**Search among crystals of space group Pm-3m for a crystal with the wanted density**

We are looking for a crystal with a density of 4.171 g/cm³, give or take 0.300 g/cm³, among 16 crystals of space group Pm-3m. Each candidate is calculated in turn with PET-OMat-S, using UPET.

For guidance, the known mean atomic mass of each candidate:

| candidate | mean atomic mass (u) |
|---|---|
| V8Co3Ni | 53.6 |
| Al4As3P | 45.5 |
| Al8Pt3Ru5 | 81.7 |
| SrB6 | 21.8 |
| Sc3InC | 52.3 |
| Cr3GaN | 47.9 |
| TlMo3N | 101.2 |
| Mg4N | 22.2 |
| Sb | 121.8 |
| K3SeF | 43.1 |
| Mg3CuO4 | 25.1 |
| Sn4Te3S | 111.2 |
| InFe3C | 58.9 |
| Mg3ZnSe4 | 56.8 |
| Fe3GeC | 50.4 |
| TlSn3N | 114.9 |

Earlier results for crystals of space group Pm-3m show that those with a higher mean atomic mass mostly have a higher density, which guides the choice here.

1. Starting with Mg3ZnSe4: 4.582 g/cm³.
2. Since that is too high, Sc3InC is run next for its lower mean atomic mass (52.3 u). It gives 4.594 g/cm³.
3. The rule of thumb fails for Sc3InC, whose result is further off than before. So more than mean atomic mass is at work here. Carrying on. Since that is too high, Cr3GaN is run next for its lower mean atomic mass (47.9 u). It gives 7.104 g/cm³.
4. The result for Cr3GaN moved away from the target, against the rule of thumb, so mean atomic mass is not all that counts. The search goes on. Since that is too high, SrB6 is run next for its lower mean atomic mass (21.8 u). It gives 3.429 g/cm³.
5. By a linear estimate the target sits at a mean atomic mass of about 27.1 u, so the next candidate is Mg3CuO4, with 25.1 u, the nearest of those left. Result: 4.351 g/cm³.

This crystal meets the target of 4.171 g/cm³, so no further candidates need checking.